Calculations with PW91 in VASP are used to locate the biaxial strain in the (100) plane at which GeO2 (rutile) has a mean nearest-neighbour distance of 1.904 Å, within 0.001 Å. Calculations are available only at -0.75, 0, +0.75 and +1.5 %.

The search starts at 0 %, where the result is 1.912 Å.

It is known that stretching a crystal usually moves its atoms apart. Given a result that is too high, the search continued with -0.75 %, which gave 1.904 Å.

This satisfies the tolerance around the target 1.904 Å, and the search concludes after two runs.